Using r2SCAN in VASP, we calculate the formation energy of 12 crystals of four elements one by one until a value of -2.605 eV/atom, within 0.090 eV/atom, is found. The mean atomic mass of each candidate is already known and is listed below.

```
candidate	mean atomic mass (u)
Zn4AlGaO7 (P6_3/mmc)	36.2
Al8Cu2PtRu (C222)	53.3
Sn3Pb3Te5S (Pmmm)	137.3
Zr2TiPb3O9 (Cmmm)	66.4
InH3NF3 (Aem2)	23.6
Al8Sb4As3P (C2)	59.9
Ca2TaSnO6 (P4/mmm)	47.6
In5As2P2N (R3m)	80.0
Al3InAs2P2 (P-4m2)	50.9
Ti3Co3Si2Pb (P-62m)	64.9
Ti2TaPd3Si3 (Amm2)	75.6
MgTaVO6 (Cm)	39.1
```

The choice of the next candidate follows a tendency seen in earlier results for crystals of four elements, where a higher mean atomic mass mostly goes with a higher formation energy. Starting with MgTaVO6, we obtain a formation energy of -2.872 eV/atom. This is too low, so a crystal with a higher mean atomic mass comes next: Al3InAs2P2, whose mean atomic mass is 50.9 u. It gives -0.599 eV/atom. This is too high, so a crystal with a lower mean atomic mass comes next: Ca2TaSnO6, whose mean atomic mass is 47.6 u. It gives -2.637 eV/atom. The search thus ends with this crystal, which meets the target within the tolerance.